The question was what biaxial strain in the (110) plane brings the strain normal to the plane of Sr3HfTiO7 (I4mm) to 1.4 %, give or take 0.1 %. I searched for the answer with PET-OMAD-S in UPET 0.3.1. Of all the settings, only -2, -1, +1 and +2 % are open to me for runs.

At +2 %, the first result was -1.4 %. The last result was too low, and since a crystal that is stretched in a plane usually gets thinner across it, +1 % was the sensible next setting. That run gave -0.7 %. A straight line through the last two runs reaches the target at about -2.0 %. The nearest setting I could use was -2 %, and it gave 1.4 %. That falls within the tolerance, so I did not need further runs. It took three runs in all.